The question is which of 9 crystals of space group Pm that contain sulfur has a longitudinal speed of sound of 3.214 km/s, within 0.030 km/s. I calculated the longitudinal speed of sound with PET-MAD-S 1.6 in UPET, one candidate at a time. The table below lists the mean nearest-neighbour distance of each candidate, as known from earlier calculations.

| candidate | mean nearest-neighbour distance (Å) |
|---|---|
| Hg6TeSe3S2 | 2.6355 |
| Zn3Cd3Te4SeS | 2.5818 |
| ZnHg3TeSe2S | 2.5659 |
| Zn6TeSe3S2 | 2.4054 |
| Ga2In2SeS3 | 2.4473 |
| Ga2Au2SeS3 | 2.4351 |
| Cu3AgSb4S8 | 2.3551 |
| Cd2Hg2TeSeS2 | 2.6144 |
| Cd6TeSe3S2 | 2.6095 |

For crystals of space group Pm that contain sulfur, earlier results suggest that those with a larger mean nearest-neighbour distance mostly have a lower longitudinal speed of sound. That helps narrow down which candidate to try. The first calculation is for Cd6TeSe3S2. It gives 3.600 km/s. That's above the target. Next is Hg6TeSe3S2, whose mean nearest-neighbour distance is larger at 2.6355 Å, and it gives 2.879 km/s. Going by a straight line through the last two results, the target sits at roughly 2.6234 Å in mean nearest-neighbour distance. Next is Cd2Hg2TeSeS2 (2.6144 Å), the closest match left, at 3.213 km/s. So the answer is Cd2Hg2TeSeS2, with 3.213 km/s (3.214 km/s wanted), found after three runs.